**Band gap among crystals that contain indium**

We calculate the band gap of 11 crystals that contain indium one after the other with PBE+D3 in CP2K 2026.2, until a value lies within 0.05 eV of 1.12 eV. Crystal structures were taken from earlier PBE relaxations.

Known values of mean atomic mass for all candidates:

```
candidate          mean atomic mass (u)
In2PN (P3m1)                      68.66
GaInO3 (Cm)                       46.51
Ga2InP3 (Cmc2_1)                  57.86
GaIn5P6 (P31m)                    69.14
Ga3InAs4 (P-43m)                  77.96
Al2GaIn3N6 (Cm)                   46.02
Zn2GaIn3O8 (R-3m)                 48.07
In2Ge2O7 (C2/m)                   44.26
InN (wurtzite)                    64.41
GaInBiI (P6_3mc)                 130.11
CuInS2 (I-42d)                    60.62
```

The search draws on a trend seen earlier for crystals that contain indium: a higher mean atomic mass mostly comes with a smaller band gap.

1. The search begins with GaInBiI, which gives 0.00 eV.
2. Too low. Next is Ga3InAs4, whose mean atomic mass is lower at 77.96 u. Result: 0.00 eV.
3. Since the value is below the target, the next candidate has a lower mean atomic mass: In2Ge2O7 at 44.26 u, giving 1.67 eV.
4. From a straight line through the last two points, the target lies at a mean atomic mass of about 55.36 u, so Ga2InP3, the nearest remaining candidate at 57.86 u, is next and gives 1.14 eV.

This crystal fits the requirement within the tolerance, which completes the search after four runs.